# Finding the share of Te replaced by Se that gives HgTe (zinc blende) a target maximum zone-centre vibration frequency

The search looks for the share of Te replaced by Se that brings the maximum zone-centre vibration frequency of HgTe (zinc blende) to 169.48 cm⁻¹ within 2.00 cm⁻¹, using Stillinger-Weber calculations in LAMMPS. Runs are possible only at 0, 25, 50, 75 and 100 %.

At 25 %, the first calculation gives 197.93 cm⁻¹. The result lies above the target, and a single run gives no direction. The run at 0 % gives 170.78 cm⁻¹. The result lies within the tolerance of the target, and the search stops after two runs.